**Searching crystals of four elements for a chosen minimum direct gap**

Out of 12 crystals of four elements, one with a minimum direct gap of 0.454 eV is sought, within 0.100 eV. Each candidate is calculated in turn with LDA in CP2K 2026.2. The structures were relaxed with a different method, PBE, before these calculations. The mean atomic mass of every candidate is known beforehand:

| candidate | mean atomic mass (u) |
|---|---|
| KAlMo2O8 (P-3m1) | 32.16 |
| AlIn3Cd2O8 (R-3m) | 51.73 |
| LaScAl2O6 (R32) | 33.38 |
| AlGa4InN6 (P3m1) | 42.06 |
| GeSn2Te2Se (Cm) | 107.37 |
| KAs4BrO6 (P6/mmm) | 42.89 |
| YScSi2O7 (C2) | 27.46 |
| YSc2In2N5 (Imm2) | 47.85 |
| Al4GaAsP4 (Cm) | 37.65 |
| Zr2SiGeO8 (I-4) | 34.26 |
| Al3SbAsP (P3m1) | 51.43 |
| Mg2SiGeN4 (Pc) | 25.67 |

The search relies on a trend seen in earlier results for crystals of four elements. Those with a higher mean atomic mass mostly have a smaller minimum direct gap. The first calculation, for AlGa4InN6, gives 0.789 eV. Since the value is too high, YSc2In2N5 is chosen next for its higher mean atomic mass, 47.85 u. It gives 0.868 eV. Contrary to the rule of thumb, YSc2In2N5 takes the value away from the target. So the mean atomic mass does not settle everything. The search proceeds. Since the value is too high, AlIn3Cd2O8 is chosen next for its higher mean atomic mass, 51.73 u. It gives 0.895 eV. This is against the rule of thumb: AlIn3Cd2O8 lies further from the target. Other factors besides the mean atomic mass matter. The search continues. Since the value is too high, GeSn2Te2Se is chosen next for its higher mean atomic mass, 107.37 u. It gives 0.397 eV. GeSn2Te2Se meets the target with 0.397 eV, after four runs.